The maximum zone-centre phonon frequency without LO shift is calculated with PBEsol in VASP 6.6.1 for one candidate at a time, until one of 11 crystals of space group I-42d gives 654.14 cm⁻¹ within 20.00 cm⁻¹. From previous calculations, the bulk modulus is available for each candidate. These values are given below.

| candidate | bulk modulus (GPa) |
|---|---|
| ScCuS2 | 78 |
| B2PN | 243 |
| GaAgTe2 | 49 |
| ZnSiAs2 | 75 |
| ZnGeAs2 | 68 |
| MgSiAs2 | 63 |
| Hg2TeSe | 46 |
| TiAlN2 | 202 |
| CdSiAs2 | 67 |
| In2BiAs | 44 |
| ZnSnAs2 | 61 |

The choice is guided by a trend seen in earlier results for crystals of space group I-42d: the bulk modulus and the maximum zone-centre phonon frequency without LO shift mostly rise together. For MgSiAs2, the first candidate, the maximum zone-centre phonon frequency without LO shift comes out as 389.24 cm⁻¹. This is too low, so a crystal with a higher bulk modulus is taken next: ScCuS2, with 78 GPa. It gives 366.90 cm⁻¹. Contrary to the rule of thumb, ScCuS2 lies further from the target, which shows that the bulk modulus alone does not decide. The search goes on. Since the value is too low, TiAlN2 is calculated next for its higher bulk modulus of 202 GPa. The result is 644.22 cm⁻¹. This crystal is therefore the one that was sought, and the search ends.